Choice of a crystal with a prescribed minimum direct gap from crystals of three elements

The question here is which of 10 crystals of three elements has a minimum direct gap of 1.0 eV, within 0.2 eV. I calculated the minimum direct gap for one candidate at a time with r2SCAN in GPAW 26.7.0. The mean atomic mass of each candidate is already known and is listed below.

```
candidate,structure,mean atomic mass (u)
NaGeI3,cubic perovskite,95.26
InAlN2,I-42d,42.45
CaBe2As2,P-3m1,41.59
ZrGeO4,I4_1/a,37.98
ScTaO4,Cmc2_1,48.32
Na2SeO4,Fddd,26.99
W3MoO12,I4mm,52.47
Sr2ZrO4,I4/mmm,47.21
CsCdI3,cubic perovskite,125.20
Zn4Te3S,Cm,84.55
```

The choice was guided by earlier results for crystals of three elements, in which a higher mean atomic mass mostly came with a smaller minimum direct gap.

A first calculation for ZrGeO4 gave 4.7 eV. This is too high, so I turned to a crystal with a higher mean atomic mass: NaGeI3, whose mean atomic mass is 95.26 u. It gave 0.4 eV. A straight line through the last two results put the target at a mean atomic mass of about 87.27 u. Of the remaining candidates, Zn4Te3S came nearest (84.55 u) and gave 1.1 eV. With this result inside the tolerance, this crystal is the one sought, found after three runs.